# The uniaxial stress of Rb3BrCl2 (P-6m2) as a function of strain along [0001] under uniaxial stress

My aim in this section is to find the strain along [0001] under uniaxial stress at which Rb3BrCl2 (P-6m2) attains a uniaxial stress of -0.65 GPa, to within 0.06 GPa. The calculations were done with PBE, using VASP. Calculations are available only at the following settings: -2.4, -1.2, +1.2 and +2.4 %.

The first run, at +1.2 %, gives 0.31 GPa. It is known that more stretching needs more tensile stress. With the current value too high, this points me towards -1.2 %, where the result is -0.31 GPa. The straight line through the previous two results meets the target near -2.5 %. I chose -2.4 % as the closest setting and obtained -0.61 GPa. That is close enough to -0.65 GPa, and the search is complete.